Which of 14 crystals that contain phosphorus has a mean nearest-neighbour distance of 3.2090 Å, to within 0.0500 Å? The mean nearest-neighbour distance is obtained candidate by candidate from PBE calculations in VASP.

The table below lists the candidates together with their known mean atomic mass.

| candidate | structure | mean atomic mass (u) |
|---|---|---|
| Na3Bi2PS6 | P-3m1 | 59.2 |
| Cd4Cu4AsP3 | P-43m | 72.6 |
| Ga3InAsP3 | Amm2 | 61.5 |
| In7As5P2 | R3m | 88.6 |
| Li2PdP2O7 | Imma | 24.5 |
| Ba2SrBiP | P4/mmm | 120.4 |
| In2SbP3 | P-6m2 | 74.1 |
| TiSnP2N6 | Imm2 | 31.3 |
| Cu2PbP2Cl2 | Fmm2 | 66.7 |
| Al2B3P5 | R3m | 24.1 |
| Ti2P4Se | P-6m2 | 42.7 |
| CsZr2P2 | I4/mmm | 75.5 |
| AlGaPN | P3m1 | 35.4 |
| B2PN | R3m | 16.7 |

The choice of candidates rests on a trend seen in earlier results for crystals that contain phosphorus, where a higher mean atomic mass mostly comes with a larger mean nearest-neighbour distance.

Cd4Cu4AsP3 is taken first and gives 2.6090 Å. Since the result is too low, Ba2SrBiP is chosen next for its higher mean atomic mass (120.4 u). Its calculation yields 3.2265 Å. With its result inside the tolerance, this crystal is the one sought, and no further candidates are examined.